Using UPET with PET-OMat-S, we searched for the strain along [110] under uniaxial stress that brought the minimum optical phonon frequency of ZrO2 (P4_2/nmc) to 88.3 cm⁻¹, within a tolerance of 0.6 cm⁻¹. Only the settings -0.5, 0, +0.5 and +1 % were available for the calculations.

The starting point was 0 %, with a result of 92.1 cm⁻¹.
The value so far was too high, so a second calculation was performed at +1 % to determine the direction. This gave 82.2 cm⁻¹.
A linear estimate from the last two runs placed the target near +0.38 %. The run at +0.5 %, the closest available setting, yielded 88.0 cm⁻¹.
With this value within the tolerance, the search ended.